Which of these 13 crystals with the wurtzite structure has a minimum direct gap of 3.601 eV, give or take 0.200 eV? One candidate at a time, G0W0@LDA calculations in ABINIT answer that. Structures came from an earlier relaxation with PBE.

Each candidate's mean atomic mass is already available and listed here.

\begin{tabular}{lr}
\hline
candidate & mean atomic mass (u) \\
\hline
BeS & 20.54 \\
CdSe & 95.69 \\
GaP & 50.35 \\
MgO & 20.15 \\
BN & 12.41 \\
GaN & 41.87 \\
AlN & 20.49 \\
ZnO & 40.69 \\
BeTe & 68.31 \\
SiC & 20.05 \\
BAs & 42.87 \\
BP & 20.89 \\
CuCl & 49.50 \\
\hline
\end{tabular}

The choice is guided by a trend seen in earlier results for crystals with the wurtzite structure: a higher mean atomic mass mostly goes with a smaller minimum direct gap.

1. For AlN, the first candidate, the calculation gives 5.694 eV.
2. Since the result is above the target, I picked ZnO, with a higher mean atomic mass of 40.69 u, and got 2.197 eV.
3. The value falls short, so the choice falls on BP, which has a lower mean atomic mass of 20.89 u. It gives 3.623 eV.

Close enough: this is the crystal that was wanted.